The aim is to establish, by rev-vdW-DF2 calculations in VASP, the pressure at which the lattice parameter a of PbTiO3 (cubic perovskite) equals 3.880 Å to within 0.003 Å. For this study, calculations are possible at 0, 2.5, 5 and 10 GPa and at no other setting.

Starting at 0 GPa, the value obtained is 3.945 Å. Because pressure usually shortens the lattice parameters, a value that is too high points towards 5 GPa. That setting is run next and yields 3.911 Å. A straight line through the last two runs suggests 9.6 GPa. The nearest setting that can be used is 10 GPa, giving 3.881 Å. The value falls within tolerance, which concludes the search after three runs.